Finding the share of Na replaced by Li at which Na3Sb (P6_3/mmc) reaches a target formation energy

Which share of Na replaced by Li gives Na3Sb (P6_3/mmc) a formation energy of -0.597 eV/atom? We accept results within 0.010 eV/atom. The calculations use UPET 0.3.1 with PET-OMAD-S. The choice is limited to 0, 33.3, 50, 83.3 and 100 %. A run at a setting in between is not possible.

We start at 0 %. The result is -0.432 eV/atom. The first run already sat at an end of the range and came out too high. So the search can only move in one direction. We try 33.3 % next. It gives -0.450 eV/atom. Still not there. We continue in the same direction to 50 %, which gives -0.480 eV/atom. The step helped, but too little. A run further on, at 100 %, gives -0.648 eV/atom. A linear estimate puts the target at about 85 %. We choose the nearest setting, 83.3 %. The run gives -0.596 eV/atom. This is close enough to -0.597 eV/atom. The search ends after five runs.